Among 12 crystals of space group I-42m, one with a formation energy of -0.859 eV/atom, within 0.040 eV/atom, is to be found. Candidates are calculated one by one with PET-MAD-S 1.6 in UPET 0.3.1.

The mean atomic mass is already known for every candidate, as listed below.

| candidate | mean atomic mass (u) |
|---|---|
| Cu3AsSe4 | 72.7 |
| Cu2HgSiS4 | 60.5 |
| Zn2GaCuS4 | 49.0 |
| Si2GeSn5 | 90.3 |
| Cu2HgSiTe4 | 108.3 |
| MgZn3Se4 | 67.0 |
| Ag2HgSnSe4 | 106.4 |
| In2Ag7Au5Sn2 | 137.9 |
| GaIn3S4 | 67.8 |
| Al2GaBN4 | 23.8 |
| Cu3SbS4 | 55.1 |
| Cu2HgSiSe4 | 84.0 |

Earlier calculations on crystals of space group I-42m show that the formation energy mostly increases with the mean atomic mass. This rule, which we apply only to crystals of space group I-42m, guides the choice.

We start with Cu2HgSiS4. The calculation gives -0.517 eV/atom. We are above the target, so we move to Zn2GaCuS4, with a lower mean atomic mass of 49.0 u. Its result is -0.878 eV/atom. The result fits the target of -0.859 eV/atom, so this is the crystal we wanted. In all, the search took two runs.